# Finding the biaxial strain in the (001) plane that gives NaV4SbO12 (P-1) a chosen effective electron mass

For NaV4SbO12 (P-1), the question is which biaxial strain in the (001) plane brings the effective electron mass to 3.35 mₑ within 0.03 mₑ. Calculations with vdW-DF-cx in SIESTA 5.4.2 were used to find out. Prior to the calculations reported here, each structure was relaxed with PBEsol. For this part of the report, the only settings that could be modelled were 0, +1, +2 and +3 %.

A first run was made at 0 %, and the result is 3.63 mₑ. The first run used the setting at one end of the available range, and the value it gave was too high. This meant that only the settings on one side of it were left to try, so the next run used +2 %, which gave 3.20 mₑ. A straight line through the last two runs reaches the target at about +1.3 %. The nearest available setting is +1 %, which gives 3.36 mₑ. Since this is within the tolerance, the search stopped at this point, having taken three runs.